Among 10 crystals with the zinc-blende structure, which one reaches a density of 2.658 g/cm³, within 0.300 g/cm³? Candidates are calculated one by one with PBE in VASP. Already known for every crystal is the mean atomic mass, given in the table below.

```
candidate  mean atomic mass (u)
CaO                          28
HgS                         116
MoF                          57
TaF                         100
ZrB                          51
IrBi                        201
ReBi                        198
CuSi                         46
TaN                          97
GaAs                         72
```

For crystals with the zinc-blende structure, earlier results suggest that a higher mean atomic mass usually comes with a higher density, so the choice follows that trend.

I began with GaAs and got a density of 5.046 g/cm³. With the last result too high, CaO follows (mean atomic mass 28 u, which is lower), and it gives 2.569 g/cm³. Close enough: this is the crystal that was wanted.